Among 11 crystals of space group P-43m, the aim is one with a band gap of 1.4 eV, within 0.1 eV. Candidates are calculated one after another with r2SCAN in VASP 6.6.1. The mean atomic mass of each candidate is already known and is listed below.

| candidate | mean atomic mass (u) |
|---|---|
| MnBe3Se4 | 49.73 |
| NaLuRhSb | 105.66 |
| Zr3HfO8 | 48.35 |
| Zn3Sb2P4 | 62.62 |
| B4AsP3 | 26.39 |
| MgZn3O4 | 35.56 |
| AlGa3Sb4 | 90.40 |
| In4Sb3N | 104.82 |
| AlIn3N4 | 53.43 |
| Zr3TiCo4Sb4 | 87.03 |
| Cu4I3Cl | 83.79 |

Earlier results for crystals of space group P-43m point to a rule that holds for most of them: a higher mean atomic mass goes with a smaller band gap. The candidates were picked on that basis. MgZn3O4 comes first. The calculation gives 1.8 eV. Above the target. Zr3HfO8 has a higher mean atomic mass, 48.35 u, and gives 4.6 eV. Contrary to expectation from mean atomic mass, the result for Zr3HfO8 lies further from the target. The search continues with another candidate. Since the value is too high, the next choice is In4Sb3N, whose mean atomic mass is higher at 104.82 u. The result is 0.0 eV. The linear estimate from the last two results is a mean atomic mass of about 87.63 u. The closest remaining candidate is Zr3TiCo4Sb4, at 87.03 u, giving 1.1 eV. The last two results give a linear estimate of about 82.18 u for the mean atomic mass. Among the remaining candidates, Cu4I3Cl is nearest at 83.79 u. It gives 1.4 eV. Cu4I3Cl meets the target with 1.4 eV, after five runs.